## Which of the crystals of the NiAs type has the wanted density

One at a time, 14 crystals of the NiAs type are calculated with LDA in Quantum ESPRESSO until one has a density of 8.219 g/cm³, within 0.400 g/cm³.

Each candidate's mean atomic mass is known beforehand. The values are as follows.

| candidate | mean atomic mass (u) |
|---|---|
| CdSe | 95.7 |
| MoN | 55.0 |
| TaC | 96.5 |
| AuHg | 198.8 |
| AlAg | 67.4 |
| CdAu | 154.7 |
| GaN | 41.9 |
| ZrN | 52.6 |
| GaSi | 48.9 |
| AlSb | 74.4 |
| AuSn | 157.8 |
| BeSe | 44.0 |
| NiS | 45.4 |
| SiC | 20.0 |

In earlier results for crystals of the NiAs type, the density was mostly higher where the mean atomic mass was higher. This rule, limited to crystals of the NiAs type, informs the selection.

The first candidate is TaC, with a density of 14.158 g/cm³.

Above the target, so the search moves to a lower mean atomic mass. SiC, with 20.0 u, gives 4.075 g/cm³.

On a linear estimate the target needs a mean atomic mass of about 51.4 u. Among the remaining candidates, ZrN is closest at 52.6 u. Its result is 7.552 g/cm³.

Joining the last two points with a straight line gives a mean atomic mass near 58.9 u. MoN, with 55.0 u, is nearest among the rest and gives 9.428 g/cm³.

Nothing suitable turned up in four runs. The guiding rule, applied to the results to date, places the mean atomic mass between 52.6 u and 55.0 u. No untested candidate lies in that interval. The closest value was that of ZrN, at 7.552 g/cm³.